The task is to find the share of Ag replaced by Na at which the band gap of AgBr (rock salt) reaches 4.077 eV, within 0.200 eV. We answer this with PBEsol calculations in VASP 6.6.1. Runs are limited to 0, 50, 75 and 100 %, and no other setting can be chosen.

A first run at 75 % yields 1.132 eV. Since the result is too low and a single point says nothing about the direction, we add a run at 50 %, which gives 0.806 eV. The direction was wrong, so we go to the other side, to 100 %, and obtain 4.072 eV. This meets the target within the tolerance, and the search is complete after three runs.

The table below lists every run described above, in the order in which it was made.

| share replaced (%) | band gap (eV) |
|---|---|
| 75 | 1.132 |
| 50 | 0.806 |
| 100 | 4.072 |